The objective was a density of 9.04 g/cm³ (tolerance 0.07 g/cm³) for WSe2 (P6_3/mmc), adjusted through the share of Se replaced by S. Runs were done in VASP with r2SCAN+D3(BJ). Runs were restricted to 0, 12.5, 50, 87.5 and 100 %.

The first run, at 0 %, gave 9.21 g/cm³. The search started from an end setting, where the value was found to be too high. This left settings on one side only. 12.5 % followed and yielded 9.03 g/cm³. The tolerance was met, and the search ended here.